The task is to locate the pressure for which the volume per atom of Rb2Se (antifluorite) equals 37.79 Å³, with a tolerance of 0.20 Å³. All runs use PBEsol in Quantum ESPRESSO. Calculations are available only at 0, 0.5, 1 and 2 GPa, so the question can be answered only for these settings.

Starting at 0 GPa, the calculation returns 41.84 Å³. As the result is too high and pressure lowers the volume per atom, the search moves to 0.5 GPa. That run gives 40.59 Å³. According to a linear estimate from the last two runs, the target lies at about 1.62 GPa. A run at the nearest available setting, 2 GPa, gives 37.75 Å³. That value is acceptable, and the search is complete.